Tuning the density of La2TiFeS6 (Fm-3m) by pressure

Using VASP with PBEsol, I determine at which pressure the density of La2TiFeS6 (Fm-3m) is 5.16 g/cm³, to within 0.01 g/cm³. The set of settings I can compute is fixed to 0, 1.5, 3, 4.5 and 6 GPa, and no other setting can be checked.

I begin with a run at 0 GPa and obtain 5.09 g/cm³. So far the value is too low. It is known that pressure raises the density. I therefore choose 3 GPa as the next setting and obtain 5.22 g/cm³. Drawing a straight line through the last two runs puts the target at roughly 1.6 GPa. I take 1.5 GPa, the nearest available, and get 5.16 g/cm³. That meets the target of 5.16 g/cm³ within the tolerance, and the search ends after three runs.